Runs with r2SCAN in VASP are used to find the pressure that brings the lattice parameter a of AgCl (rock salt) to 5.48 Å, within 0.01 Å. Calculations are available only at 0, 1, 2 and 4 GPa.

At 1 GPa, the first run gives 5.51 Å. 4 GPa comes next and gives 5.42 Å. It was chosen because the value so far is too high and pressure usually shortens the lattice parameters. A linear estimate from the last two runs puts the target near 2.0 GPa. The closest available setting is 2 GPa, which gives 5.48 Å. The target is reached at 2 GPa, where the value is 5.48 Å.